# Among crystals that contain arsenic: which crystal has the density we need

Here we search 12 crystals that contain arsenic for a density of 4.785 g/cm³. The tolerance is 0.200 g/cm³. We calculate one candidate after the other with PBEsol in CP2K.

The mean atomic mass is already known for every candidate. Here it is:

| candidate | structure | mean atomic mass (u) |
|---|---|---|
| CuAsTe2 | R-3m | 98.42 |
| AlInAs2 | Pmn2_1 | 72.91 |
| Al2In4B2Sb3As5 | Amm2 | 79.67 |
| BaZn2As2 | I4/mmm | 83.59 |
| Al2B2AsN3 | Amm2 | 24.07 |
| ZnHgAs | half-Heusler | 113.63 |
| GaAlAs2 | R3m | 61.64 |
| Ca6AsPCl6 | P4/mmm | 39.93 |
| Al5As4P | Imm2 | 46.56 |
| Al3GaSb2As2 | Fmm2 | 68.00 |
| Ga4InAs5 | I-4 | 76.83 |
| Ca3Ag3AsP2 | P-62m | 64.52 |

Earlier results for crystals that contain arsenic link the two properties: a higher mean atomic mass mostly comes with a higher density. This holds for crystals that contain arsenic, and we use it to guide the choice. Our first calculation is for Ga4InAs5. It gives 5.254 g/cm³. That is too high. So next we pick a crystal with a lower mean atomic mass: Al3GaSb2As2, at 68.00 u. It gives 4.251 g/cm³. Draw a straight line through the last two results. It reaches the target near a mean atomic mass of 72.70 u. The closest remaining candidate is AlInAs2 (72.91 u), and it gives 4.655 g/cm³. Target met: AlInAs2 comes out at 4.655 g/cm³. In total we made three runs.